Using MACE-MPA-0+D3(BJ) in MACE, we calculate the interlayer binding energy of 8 sheets that contain gallium one after another until one reaches 0.3035 J/m² within 0.0020 J/m². We collect the layer spacing of the candidates, taken from earlier calculations, in the following table.

| candidate | form | layer spacing (Å) |
|---|---|---|
| GaInSeS | turned 180°, Se over Ga | 8.1570 |
| GaInS2 | parallel, S over a hollow | 7.9781 |
| Ga2SeS | parallel, S over a hollow | 8.0450 |
| GaInTeSe | turned 180°, Te over a hollow | 8.2605 |
| Ga2TeSe | parallel, Te over Se | 8.9002 |
| GaInSe2 | turned 180°, Se over a hollow | 8.1379 |
| GaSe | turned 180°, Se over a hollow | 7.9026 |
| GaTe | turned 180°, Te over Ga | 8.2055 |

We rely on earlier results for sheets that contain gallium, in which a larger layer spacing mostly accompanies a lower interlayer binding energy, to select among the candidates.

We start with Ga2SeS, whose interlayer binding energy comes out at 0.3105 J/m². Since the result is too high, the next candidate has a larger layer spacing. For GaInSe2 (8.1379 Å), we obtain 0.3034 J/m². The result identifies this crystal as the one sought.